The question for SnSiO4 (P2) is at which biaxial strain in the (100) plane its in-plane stress reaches 1.43 GPa, within 0.10 GPa. We are answering it with rigid-ion Morse calculations in LAMMPS. Only -2.4, -1.2, +1.2 and +2.4 % are open to us as settings for the runs.

We started at -2.4 % and got -1.16 GPa. So far the result is too low. Since more stretching needs more tensile stress, we moved to -1.2 % next, and that gave -0.61 GPa. Drawing a straight line through the last two results puts the target near +3.3 %. We ran the closest available setting, +2.4 %, and got 1.48 GPa. This meets the target of 1.43 GPa within the tolerance, and the search is finished.

The table below lists every run described above, in the order in which it was done.

| strain (%) | in-plane stress (GPa) |
|---|---|
| -2.4 | -1.16 |
| -1.2 | -0.61 |
| 2.4 | 1.48 |